# Searching point defects in crystals that contain gallium for a wanted maximum gap near the Fermi level

Here we search among 10 point defects in crystals that contain gallium for one with a maximum gap near the Fermi level of 2.67 eV, within 0.05 eV. Each candidate is calculated in turn with PBE+D3(BJ) in CP2K.

From earlier calculations, the change in volume per atom of each candidate is already known, and the table below lists these values.

| candidate | crystal structure | defect | change in volume (%) |
|---|---|---|---|
| GaP | zinc blende | 12.5% Ge | 1.16 |
| GaIn3AsP3 | Pmm2 | 16.7% Cd | -0.54 |
| Al3GaIn2N6 | P31m | Si-doped, cell of 36 atoms | 0.20 |
| Al2GaSb2As | P3m1 | Te-doped, cell of 24 atoms | 1.03 |
| GaInTeSe | R3m | 25% Si | -0.90 |
| K3GaO3 | C2/m | Rb-doped, cell of 28 atoms | 1.20 |
| AlGaInSb3 | Imm2 | 6.67% Ge | -1.57 |
| Ga2In3As2P3 | Cm | Si-doped, cell of 30 atoms | 0.44 |
| AlGaInP3 | P3m1 | Cd-doped, cell of 36 atoms | 0.94 |
| Al2GaSb3 | P3m1 | Sn-doped, cell of 24 atoms | 0.18 |

To choose the next candidate, we rely on a trend seen in earlier results for point defects in crystals that contain gallium: a larger change in volume per atom mostly comes with a larger maximum gap near the Fermi level. Starting with Te-doped Al2GaSb2As, we get 0.26 eV. The value is too low. Rb-doped K3GaO3 has a larger change in volume per atom, namely 1.20 %, so it comes next, giving 2.70 eV. So this is the crystal in question, and no further candidates need to be checked.